Selection of a crystal from films with (010) faces by its minimum direct gap

Using LDA in SIESTA 5.4.2, we compute the minimum direct gap of 8 films with (010) faces one by one until a candidate reaches 3.51 eV within 0.10 eV. The following table collects the mean nearest-neighbour distance of each candidate as obtained in earlier calculations.

| candidate | crystal structure | film | mean nearest-neighbour distance (Å) |
|---|---|---|---|
| ZrHfO4(010) | Pc | 15.1 Å | 2.05 |
| ZrHf3O8(010) | Cmmm | 6.9 Å | 1.97 |
| K2SCl2O5(010) | – | 11 Å, S at the surface | 1.79 |
| Cd2SnO4(010) | Pbam | 5.0 Å | 2.09 |
| K2PdO2(010) | Immm | 10.5 Å | 2.20 |
| Ga3AsP2(010) | Imm2 | 11.7 Å | 2.35 |
| Zr2TiO6(010) | – | 8 Å, Ti at the surface | 1.94 |
| KClO3(010) | – | 11 Å, O at the surface | 1.74 |

The choice of candidates follows a trend seen in earlier results for films with (010) faces. In these, a larger mean nearest-neighbour distance usually comes with a smaller minimum direct gap. Our first calculation, for KClO3(010), gives 4.72 eV. To bring the value down, we move to ZrHf3O8(010), which has a larger mean nearest-neighbour distance (1.97 Å). Its result is 3.67 eV. A straight line through the last two results puts the target at a mean nearest-neighbour distance of about 2.01 Å. Of the remaining candidates, ZrHfO4(010) comes closest (2.05 Å) and gives 3.54 eV. With this result inside the tolerance, the search identifies this crystal and concludes after three runs.